# Searching crystals with the Heusler structure that contain silicon for a crystal with a given net spin moment per atom

Target: a net spin moment per atom of 0.78 μB, within 0.03 μB, among 11 crystals with the Heusler structure that contain silicon. Each candidate is calculated with PBE in VASP, one after the other.

The table below collects the density of states near the Fermi level of all candidates, as obtained in earlier calculations.

| candidate | DOS within 0.2 eV of the Fermi level (states/eV per atom) |
|---|---|
| Ru2ReSi | 1.362 |
| MnNi2Si | 0.682 |
| Zn2FeSi | 0.820 |
| V2FeSi | 1.125 |
| FeRu2Si | 0.659 |
| FeNi2Si | 0.781 |
| MnRu2Si | 0.594 |
| VCo2Si | 0.875 |
| CrCo2Si | 0.547 |
| MnCo2Si | 0.307 |
| Mn2FeSi | 0.834 |

In crystals with the Heusler structure that contain silicon, the net spin moment per atom is mostly smaller when the density of states near the Fermi level is higher, as earlier results show. The search uses this trend to pick candidates.

First calculated is Mn2FeSi. Its net spin moment per atom comes out as 0.54 μB.

With the value too low, MnRu2Si follows, with a lower density of states near the Fermi level of 0.594 states/eV per atom. It yields 0.75 μB.

The value meets the target 0.78 μB within the tolerance, so this crystal is the result of the search.